**Selecting among crystals of three elements by volume per atom**

The runs below search 13 crystals of three elements for one with a volume per atom of 38.37 Å³, within 1.00 Å³. Candidates are taken in turn, and each is calculated with PBE in VASP 6.6.1. Before any calculation of the target property, the mean atomic mass of every candidate was already available, as listed below.

| candidate | mean atomic mass (u) |
|---|---|
| NdCdC (Cmcm) | 89.6 |
| Nb4GaSe8 (F-43m) | 82.5 |
| Al2InN3 (P1) | 35.1 |
| LiReS4 (I4/mmm) | 53.6 |
| In3BiSb2 (Imm2) | 132.8 |
| ScAl5N6 (Pmmm) | 22.0 |
| Pr3MgH2 (R-3m) | 74.8 |
| ScAlN2 (I4_1/amd) | 25.0 |
| LaTlS2 (P4/mmm) | 101.9 |
| Li5GeF (P4/mmm) | 18.0 |
| InBiO4 (P2/c) | 64.6 |
| TaRh3N4 (Pm-3m) | 68.2 |
| PrScO (I4_1md) | 67.3 |

For crystals of three elements, earlier results show that the mean atomic mass and the volume per atom mostly rise together, with a higher mean atomic mass usually meaning a larger volume per atom. This pattern guided which candidates were tried.

For InBiO4, the first crystal tried, the result is 13.71 Å³. Since the value lies below the target, the search moves to a higher mean atomic mass and takes In3BiSb2 (132.8 u), which yields 37.72 Å³. This crystal is therefore the one the search was looking for, found after two runs.